### A crystal with a chosen minimum direct gap among crystals of space group P-3m1 that contain bromine

We search 11 crystals of space group P-3m1 that contain bromine for a minimum direct gap of 1.681 eV, within 0.100 eV, calculating one candidate at a time with PBE in GPAW.

For each candidate, the mean nearest-neighbour distance is already known from previous calculations:

| candidate | mean nearest-neighbour distance (Å) |
|---|---|
| KInBr2 | 3.351 |
| KTlBr2 | 3.361 |
| Na3I2Br | 3.162 |
| RbAgBr2 | 3.095 |
| Cs4TaBiBr12 | 2.923 |
| K3BrCl2 | 3.320 |
| Ag3I2Br | 3.016 |
| Rb3I2Br | 3.641 |
| InAgBr2 | 3.036 |
| K3I2Br | 3.479 |
| KAgBr2 | 3.050 |

Within crystals of space group P-3m1 that contain bromine, earlier results link a larger mean nearest-neighbour distance to a larger minimum direct gap in most cases. This points the search to the next candidate.

First comes KAgBr2, whose minimum direct gap is 2.311 eV. To lower the result, we choose Cs4TaBiBr12, whose mean nearest-neighbour distance of 2.923 Å is smaller. The calculation gives 1.117 eV. Based on a straight line through the last two values, the target lies at a mean nearest-neighbour distance of approximately 2.983 Å. The closest candidate not yet calculated is Ag3I2Br, at 3.016 Å, and its result is 0.957 eV. For Ag3I2Br the value went the wrong way, although the rule of thumb suggested otherwise. The mean nearest-neighbour distance alone does not decide the outcome. To raise the result, we choose InAgBr2, whose mean nearest-neighbour distance of 3.036 Å is larger. The calculation gives 1.703 eV. With a value this close to the target of 1.681 eV, this crystal is the answer, found after four runs.